To find a crystal with an estimated Vickers hardness of 4.8 GPa, within 0.1 GPa, among 12 crystals that contain antimony, we calculate the estimated Vickers hardness of the candidates one by one, with PET-MAD-S 1.6+D3(BJ) in UPET. For each candidate the formation energy is known from earlier calculations, and the values are as follows.

| candidate | formation energy (eV/atom) |
|---|---|
| AlGaIn2Sb4 (Pmm2) | −0.1970 |
| In2SbP (P-4m2) | −0.2308 |
| Al2In2SbAsP2 (Pmm2) | −0.3880 |
| Al10SbAsP8 (Pm) | −0.6252 |
| AlIn3SbAsP2 (Pmm2) | −0.3460 |
| AlSb (zinc blende) | −0.2222 |
| Al3SbAsP (Imm2) | −0.4614 |
| AlGa4Sb3AsP (Cm) | −0.2960 |
| AlGa3In4Sb8 (I-4m2) | −0.1935 |
| Ga3SbAsP (Imm2) | −0.3471 |
| GaInSb2 (P3m1) | −0.1755 |
| Ga2In3Sb5 (Cm) | −0.1974 |

In earlier results for crystals that contain antimony, the formation energy and the estimated Vickers hardness mostly move in opposite directions: a higher formation energy tends to come with a lower estimated Vickers hardness. This informs which candidate we take.

1. The first candidate is Al10SbAsP8, and its estimated Vickers hardness comes out as 6.6 GPa.
2. Too high. The next candidate, Al2In2SbAsP2, has a higher formation energy of −0.3880 eV/atom and gives 4.8 GPa.

This crystal satisfies the requirement, and we can stop after two runs.